### Finding the share of Zr replaced by Ti for a set lattice parameter c in ZrN (rock salt)

Runs with PBE in VASP determine the share of Zr replaced by Ti at which ZrN (rock salt) has a lattice parameter c of 4.256 Å, within 0.020 Å. Runs are possible at 0, 33.3, 66.7 and 100 % only.

At 33.3 %, the first calculation gives 4.509 Å. That exceeds the target. To learn which way to go, a second run at 66.7 % follows and returns 4.397 Å. The direction is right, the step too small. The next run, at 100 %, gives 4.251 Å. The value falls within the tolerance of the target, which ends the search.

The table below lists every run described above, in the order of execution.

| share replaced (%) | c (Å) |
|---|---|
| 33.3 | 4.509 |
| 66.7 | 4.397 |
| 100 | 4.251 |